For GaSb (zinc blende), the biaxial strain in the (001) plane required for a mean nearest-neighbour distance of 2.720 Å within 0.002 Å is located by successive PBE runs in CP2K. Calculations are available only at the following settings: 0, +1, +2 and +3 %.

An initial run at 0 % gives 2.700 Å.

The current value is too low. Since stretching a crystal usually moves its atoms apart, the next run uses +2 % and gives 2.720 Å. As this is within tolerance of the target value, no further runs are needed.